**Locating a crystal with a given volume per atom among crystals of space group R3m**

Using LDA in CP2K, we calculate the volume per atom of 12 crystals of space group R3m one at a time until one comes to 19.2 Å³, within 0.6 Å³.

The candidates and their known mean atomic masses are as follows.

```json
[
  {"candidate": "B4AsP3", "mean atomic mass (u)": 26.39},
  {"candidate": "Cd4SnTe4Se", "mean atomic mass (u)": 115.77},
  {"candidate": "GaHgSeS", "mean atomic mass (u)": 95.34},
  {"candidate": "PbBi2Te4", "mean atomic mass (u)": 162.22},
  {"candidate": "Si5Ge3Sn2", "mean atomic mass (u)": 59.57},
  {"candidate": "In2NiCu2Ag3", "mean atomic mass (u)": 92.38},
  {"candidate": "VSiBC", "mean atomic mass (u)": 25.46},
  {"candidate": "MgAlGa3CdO8", "mean atomic mass (u)": 35.78},
  {"candidate": "Ga2GeTe4", "mean atomic mass (u)": 103.21},
  {"candidate": "Mg2Zn3Se5", "mean atomic mass (u)": 63.96},
  {"candidate": "Al5AsP3N", "mean atomic mass (u)": 31.68},
  {"candidate": "YSc3Ga3N7", "mean atomic mass (u)": 37.93}
]
```

Among crystals of space group R3m, a higher mean atomic mass has mostly gone together with a larger volume per atom in earlier results, and we use this to choose.

The first candidate is Ga2GeTe4, with a volume per atom of 25.8 Å³. Too high. The next candidate, Mg2Zn3Se5, has a lower mean atomic mass (63.96 u) and gives 23.4 Å³. The value exceeds the target, so we turn to a crystal with a lower mean atomic mass. For YSc3Ga3N7, at 37.93 u, the result is 10.6 Å³. A straight line through the last two results puts the target at a mean atomic mass of about 55.42 u. Of the candidates left, Si5Ge3Sn2 comes nearest (59.57 u), and it gives 22.5 Å³. It is worth recording where this search finishes. The bounds on the mean atomic mass are 37.93 u and 59.57 u, fixed by the results so far and by the guiding rule, and no untried crystal falls between them. The best we managed was 22.5 Å³, for Si5Ge3Sn2, after four runs in total.